**Among tin-doped crystals, a crystal with the wanted substitution energy**

We want to find which of 15 tin-doped crystals has a substitution energy of 0.61 eV, within 0.10 eV. We calculate the substitution energy for one candidate at a time with PBE in Quantum ESPRESSO 7.5.

Earlier calculations give the distance to the site's neighbours of each candidate, as listed below.

| candidate | crystal structure | defect | mean distance to neighbours (Å) |
|---|---|---|---|
| AlCuRu | half-Heusler | Sn-doped, cell of 24 atoms | 2.53 |
| MgAl | R-3m | Sn-doped, cell of 32 atoms | 3.11 |
| Cd | hcp | Sn-doped, +2% biaxial strain in the (0001) plane, cell of 36 atoms | 3.19 |
| ZrHf3N4 | Pm-3m | Sn-doped, cell of 32 atoms | 2.30 |
| KCu4As2 | R-3m | Sn-doped, cell of 28 atoms | 2.74 |
| GaInO3 | R-3 | Sn-doped, cell of 40 atoms | 2.11 |
| AlInP2 | R3m | Sn-doped, cell of 28 atoms | 2.58 |
| Nb | bcc | Sn-doped, cell of 32 atoms | 2.93 |
| RuSi | CsCl type | Sn-doped, cell of 32 atoms | 2.64 |
| In3Sb2P | P3m1 | Sn-doped, cell of 24 atoms | 2.80 |
| Al3GaSb2P2 | P-4m2 | Sn-doped, cell of 32 atoms | 2.63 |
| GaIn3As2P2 | P-4m2 | Sn-doped, cell of 32 atoms | 2.69 |
| AlGaIn2O6 | P-6m2 | Sn-doped, cell of 30 atoms | 2.14 |
| BiFeO3 | R3c | Sn-doped, cell of 30 atoms | 2.16 |
| Tl3AsO4 | P6_3 | Sn-doped, cell of 32 atoms | 1.98 |

Among tin-doped crystals, a larger distance to the site's neighbours mostly goes with a lower substitution energy, according to earlier results. This guides which candidate I pick next. We begin the search with Sn-doped In3Sb2P. Its substitution energy comes out as 0.45 eV. With the result below the target, we turn to a smaller distance to the site's neighbours. The candidate Sn-doped KCu4As2 has a distance to the site's neighbours of 2.74 Å and gives 0.61 eV. This matches 0.61 eV within the tolerance, so the search ends here after two runs.